Which biaxial strain in the (001) plane gives MgZn2CdS4 (I-42m) a minimum direct gap of 3.068 eV, to within 0.007 eV? We find out by calculating with r2SCANh in VASP 6.6.1. The geometry comes from another method: we relax each crystal structure with HSE06 before computing anything else. We can only run calculations at 0, +0.75, +1.5 and +2.25 %, so those are the settings we have to work with.

Running first at 0 %, we get 3.208 eV.
Starting at an end of the range, we get a value that is too high. That leaves one direction to search in. +0.75 % comes next and gives 3.177 eV.
The last step helps but doesn't reach the target, so we continue to +1.5 %. That gives 3.122 eV.
A straight line through our last two results says about +2.24 %. We pick +2.25 %, the setting nearest to it, and get 3.069 eV.
Close enough: the result sits within the tolerance, so the search ends here.